# Adjusting the strain along [001] under uniaxial stress to reach a set mean nearest-neighbour distance in CsRbICl (P4mm)

At which strain along [001] under uniaxial stress does the mean nearest-neighbour distance of CsRbICl (P4mm) come to 3.4482 Å, within 0.0005 Å? This was determined from PET-OMat-S calculations performed in UPET. Runs are available at -0.5, 0, +0.5 and +1 % and at no other settings.

The first calculation, at −0.5 %, gave 3.4531 Å. An extreme setting was used for the first run, and its value exceeded the target. The remaining candidates therefore all lay to one side of it. Moving to 0 % gave 3.4483 Å. With this value inside the tolerance, the search was concluded.